We want the effective electron mass of BiSbO4 (P2_1/c) at 0.428 mₑ, within 0.003 mₑ. Calculations with PBEsol in VASP 6.6.1 tell us which biaxial strain in the (001) plane achieves this. Here the calculation accepts only a few settings, namely -4.5, -3, -1.5 and 0 %.

A first calculation at 0 % gives 0.500 mₑ. Our first choice is the setting at one end of the range, and the result is too high. Only one side is left to search. We continue with -3 %, which gives 0.427 mₑ.

This is within the tolerance, so the search stops here. Between the runs, an interpolation places exactly 0.428 mₑ at about -2.96 %.